Which of 9 crystals of space group Cmm2 comes to a mean nearest-neighbour distance of 2.02 Å, within 0.03 Å, was determined through successive PBE calculations in GPAW, one candidate per run. For all candidates, the mean atomic mass is known beforehand, as shown below.

| candidate | mean atomic mass (u) |
|---|---|
| ZrHfSn2O8 | 52.9 |
| TaCuAg2Te2S2 | 97.4 |
| Zr2HfTiO8 | 44.7 |
| Si3Ge2PbC2 | 57.6 |
| Zn3Cd3Se2C2 | 71.5 |
| ZrHfGe2O8 | 45.2 |
| Zr3HfNb2Zn6 | 85.9 |
| TiTaW2 | 149.1 |
| ZrHfSi2O8 | 37.8 |

The choice was guided by earlier results for crystals of space group Cmm2, in which a higher mean atomic mass usually accompanied a larger mean nearest-neighbour distance. The first candidate is Zr3HfNb2Zn6, whose mean nearest-neighbour distance comes out as 2.78 Å. The result lies above the target, and the search moves to a lower mean atomic mass. For Zr2HfTiO8 (44.7 u) the calculation yields 2.04 Å. Its result meets the target of 2.02 Å within the tolerance, which identifies it as the crystal sought.